# Share of O replaced by F and the lattice parameter c of SnO2 (Pbcn)

Calculations with r2SCAN+D3(BJ), performed in the unnamed code, are used to determine the share of O replaced by F at which SnO2 (Pbcn) attains a lattice parameter c of 5.2271 Å, within 0.0060 Å. Calculations can be carried out only at the following settings: 0, 3.12, 6.25 and 12.5 %.

Starting at 3.12 %, the calculation gives 5.2565 Å.

With the value too high and the trend unknown, the next run is placed at 6.25 %, giving 5.2867 Å.

A straight line through the last two runs reaches the target at about 0.1 %. The nearest available setting, 0 %, gives 5.2265 Å.

This result lies within the tolerance, and the search ended.